# Finding the biaxial strain in the (001) plane that gives MnNiP2S6 (C2) the wanted in-plane stress

The question addressed here is at which biaxial strain in the (001) plane the in-plane stress of MnNiP2S6 (C2) reaches −2.159 GPa, within 0.400 GPa, and calculations with VASP at the rev-vdW-DF2 level are used to answer it. In practice this question can only be addressed at -2.4, -1.2, +1.2 and +2.4 %, since these are the only settings at which runs are possible.

The opening run is made at +2.4 % and returns 3.411 GPa. The result so far was too high, and since more stretching needs more tensile stress, the next run used +1.2 %, which gave 1.782 GPa. The last two results, joined by a straight line, point to a setting of about −1.7 %. The nearest one, −1.2 %, gives −1.936 GPa. This lies within the tolerance, and the search ended there.